# Sifting through sheets that contain iodine in pursuit of a given ionisation energy

Among 9 sheets that contain iodine, is there one whose ionisation energy comes to 5.0 eV, within 0.1 eV? The ionisation energy of each candidate is worked out in turn, using rev-vdW-DF2 in Quantum ESPRESSO. The table that follows sets out the band gap for each candidate, taken from earlier calculations.

```json
[
  {"candidate": "La2GeI2", "form": "2 layers", "band gap (eV)": 0.4},
  {"candidate": "BiIO", "form": "2 layers", "band gap (eV)": 1.4},
  {"candidate": "PbIF", "form": "single layer", "band gap (eV)": 2.3},
  {"candidate": "Sn2SbS2I3", "form": "2 layers", "band gap (eV)": 1.0},
  {"candidate": "Ge2IN", "form": "2 layers", "band gap (eV)": 0.8},
  {"candidate": "PbI2", "form": "4 layers", "band gap (eV)": 2.3},
  {"candidate": "TlAuI4", "form": "single layer", "band gap (eV)": 0.7},
  {"candidate": "GeI2", "form": "4 layers", "band gap (eV)": 2.0},
  {"candidate": "TlI", "form": "4 layers", "band gap (eV)": 2.1}
]
```

Earlier results for sheets that contain iodine show that those with a larger band gap mostly have a higher ionisation energy as well, which helps to guide the choice. Beginning with Sn2SbS2I3, we obtain an ionisation energy of 5.5 eV. That is too high, so the next candidate should have a smaller band gap: La2GeI2, with 0.4 eV. It gives 5.0 eV. This crystal is the one the search set out to find.